A search of crystals that contain oxygen for a given band gap

Exercise: which of 14 crystals that contain oxygen has a band gap of 3.092 eV, within 0.200 eV? The band gap is calculated one candidate at a time with PBEsol in VASP 6.6.1. The table lists the mean nearest-neighbour distance of every candidate, taken from earlier calculations.

```
candidate     structure  mean nearest-neighbour distance (Å)
MnCoSn2O6            R3                                 2.05
Ca3HfTiO7          I4mm                                 2.06
ZrHfSi2O8          Imm2                                 1.81
SiO2              Fd-3m                                 1.61
AlGa2InO6            Pm                                 1.89
ScAl2CNO           R-3m                                 1.97
AlPO4            P3_121                                 1.57
Ca2FeSnO6        P4/mmm                                 2.04
PaSO       half-Heusler                                 2.58
Mg4OF6         P4_2/nmc                                 2.01
CeO                 R3m                                 2.30
LaTaGe2O6        P4/mmm                                 2.21
Li2FeNiO4         I-4m2                                 1.91
CdMoSiO6           P312                                 1.86
```

Earlier results for crystals that contain oxygen show that those with a larger mean nearest-neighbour distance mostly have a smaller band gap. This guides the choice of the next candidate.

Start with CdMoSiO6. The result is 1.798 eV.

The result falls short of the target. We therefore choose SiO2, whose mean nearest-neighbour distance is smaller (1.61 Å), and obtain 5.474 eV.

The line through the two most recent results reaches the target near a mean nearest-neighbour distance of 1.77 Å. We take ZrHfSi2O8 (1.81 Å) and obtain 3.006 eV.

The condition is satisfied, and the search is complete after three runs.